We search 9 crystals that contain tin for one with a density of states near the Fermi level of 0.25 states/eV per atom to within 0.02 states/eV per atom. Candidates are calculated one after another using OFR2 in VASP. The volume per atom of each candidate is known from earlier calculations and is listed in the following table.

```
candidate              volume per atom (Å³)
Zn3Sn (Cu3Au type)                    17.31
InNiSn (half-Heusler)                 19.27
MgSn2As2 (R-3m)                       23.44
MgSn2P2 (R-3m)                        21.78
InCuSn (half-Heusler)                 20.94
MnPt2Sn (Heusler)                     16.20
V2Sn (I4/mmm)                         15.46
LuPd2Sn (Heusler)                     18.19
Ti3Sn (Pm-3n)                         17.56
```

In crystals that contain tin, as earlier results show, those with a larger volume per atom mostly have a lower density of states near the Fermi level. The search is directed accordingly.

For V2Sn, the first candidate, the density of states near the Fermi level comes out as 0.66 states/eV per atom. This is too high, so a crystal with a larger volume per atom comes next: Ti3Sn, whose volume per atom is 17.56 Å³. It gives 1.63 states/eV per atom. The result for Ti3Sn moved away from the target, against the rule of thumb, so the volume per atom is not all that counts. The search continues. Since the result is too high, the next candidate should have a larger volume per atom. We choose MgSn2As2, with 23.44 Å³, and obtain 0.25 states/eV per atom. This crystal is therefore the one that was sought, and the search ends after three runs.